Searching crystals that contain chlorine for a given minimum direct gap

Among 13 crystals that contain chlorine, we seek a minimum direct gap of 1.452 eV, allowing a deviation of 0.200 eV. Calculations with PBE in GPAW proceed one candidate at a time. The following table gives, for every candidate, the formation energy known from earlier calculations.

```
candidate                   formation energy (eV/atom)
CdCu6Cl8 (Fm-3m)                                 −0.41
Rb4Br3Cl (Pm-3m)                                 −1.88
Na3Ag2Cl5 (C2/m)                                 −1.29
GeHClO (Pmm2)                                    −0.78
CsPbCl3 (cubic perovskite)                       −1.57
Ca2NCl (P-3m1)                                   −1.49
CsKSnCl6 (F-43m)                                 −1.54
CsSrCl3 (P1)                                     −2.35
CuAuCl2 (P3m1)                                   −0.17
Cs2Sn4Br5Cl5 (Cm)                                −1.25
GaCuAsCl (I2_12_12_1)                            −0.28
Cs2BrCl (P4/mmm)                                 −1.91
Cs2ScInBrCl5 (I4mm)                              −1.88
```

The choice of the next candidate follows a trend seen in earlier results for crystals that contain chlorine: a higher formation energy mostly comes with a smaller minimum direct gap.

We take Rb4Br3Cl first and obtain a minimum direct gap of 4.322 eV. Too high a value calls for a higher formation energy. With −0.41 eV/atom, CdCu6Cl8 fits, and its calculation yields 0.245 eV. From a linear estimate through the last two points, the target requires a formation energy near −0.85 eV/atom. The nearest remaining candidate is GeHClO, at −0.78 eV/atom, which gives 1.691 eV. After three runs, the search ends without a match. The results so far, together with the rule that guides the search, place the wanted crystal at a formation energy between −0.78 eV/atom and −0.41 eV/atom, but none of the untried candidates falls in that range. The closest result belongs to GeHClO, at 1.691 eV.